For GaN (wurtzite), the biaxial strain in the (11-20) plane giving a strain normal to the plane of 1.039 % (within 0.100 %) is determined by a series of PBE+D3 runs in VASP. Calculations are available for -1.6, -0.8, +0.8 and +1.6 % only.

Starting at -0.8 %, a value of 0.504 % is obtained. It is known that a crystal that is stretched in a plane usually gets thinner across it. As the current value is too low, -1.6 % is run next and gives 1.057 %. The target is thus met within the tolerance after two runs. An interpolation between the runs gives about -1.574 % as the setting for exactly 1.039 %.